Here I look among 9 crystals that contain phosphorus for one with a density of 5.5 g/cm³ within 0.1 g/cm³, calculating each candidate in turn with PET-OMAD-S in UPET 0.3.1.

I use the known mean atomic mass of the candidates, given in the following table.

| candidate | mean atomic mass (u) |
|---|---|
| Au2SiSbP (Amm2) | 114.95 |
| In4Sb2AsP (P-42m) | 101.09 |
| InPO4 (I4_1/amd) | 34.96 |
| Ca2Mg4Bi3P (P3m1) | 83.53 |
| Na3PSe2S2 (P2_1) | 40.25 |
| MgGaP2C2 (Pmm2) | 30.00 |
| AlIn4SbAsP3 (P1) | 77.59 |
| Si3P4 (P6_3/m) | 29.74 |
| AlInSbP (P3m1) | 73.63 |

In earlier results for crystals that contain phosphorus, the density is mostly higher when the mean atomic mass is higher. This tells me which candidate to try.

I begin with Na3PSe2S2 and get a density of 3.0 g/cm³. The value is too low, so the next candidate is Ca2Mg4Bi3P, with a higher mean atomic mass of 83.53 u. It yields 5.1 g/cm³. I draw a straight line through the last two results. It meets the target at a mean atomic mass near 91.77 u, so I take In4Sb2AsP, with 101.09 u, and get 5.5 g/cm³. That matches the target of 5.5 g/cm³ within the tolerance, so I stop here.